Si5GeC4 (I-4m2): the strain along [001] under uniaxial stress for a given volume per atom

This search looks for the strain along [001] under uniaxial stress that gives Si5GeC4 (I-4m2) a volume per atom of 11.954 Å³ ± 0.004 Å³. The runs are made with r2SCAN in VASP. The available settings are limited to 0, +0.5, +1 and +1.5 %.

The first run, at +1 %, gives 11.982 Å³.

So far the value is too high. It is known that stretching a crystal usually gives it more volume. This points to 0 % as the next setting. The result is 11.925 Å³.

Joined by a straight line, the last two runs reach the target at about +0.51 %. So the next run is at +0.5 %, the nearest setting available. It gives 11.953 Å³.

This matches the target of 11.954 Å³ within the tolerance. The search stops here.

All runs are listed below in the order they were made.

```
strain (%),volume per atom (Å³)
1,11.982
0,11.925
0.5,11.953
```